This part of the data set looks for a crystal among 9 crystals of space group R-3m that contain oxygen whose density is 7.0 g/cm³, to within 0.2 g/cm³. Candidates are calculated one after the other with PBEsol in VASP. Before any calculation of the target property, the mean atomic mass of every candidate was already available, as listed below.

| candidate | mean atomic mass (u) |
|---|---|
| Sc4CuAg3O8 | 43 |
| Co3Cu3O8 | 35 |
| NbGaO2 | 49 |
| InAu3O2 | 123 |
| Na2VMn3O8 | 28 |
| CaMgO2 | 24 |
| GaCuO2 | 41 |
| AlHgO2 | 65 |
| Sc2CO | 29 |

In earlier results for crystals of space group R-3m that contain oxygen, a higher density mostly appears together with a higher mean atomic mass, and the search used this relation to decide which candidates to calculate.

For Sc4CuAg3O8, the first crystal tried, the result is 5.4 g/cm³.

To bring the value up, the search turns to AlHgO2, which has a higher mean atomic mass of 65 u. Its result is 9.3 g/cm³.

A linear estimate from the last two results suggests a mean atomic mass of about 52 u. Among the crystals not yet calculated, NbGaO2 is the closest, at 49 u, and its result is 6.5 g/cm³.

The search therefore closed without finding a suitable crystal. Both the rule that guided it and the values obtained so far suggest a mean atomic mass between 49 u and 65 u, yet none of the candidates still untried lies within those bounds. The value for NbGaO2, 6.5 g/cm³, was the closest one reached.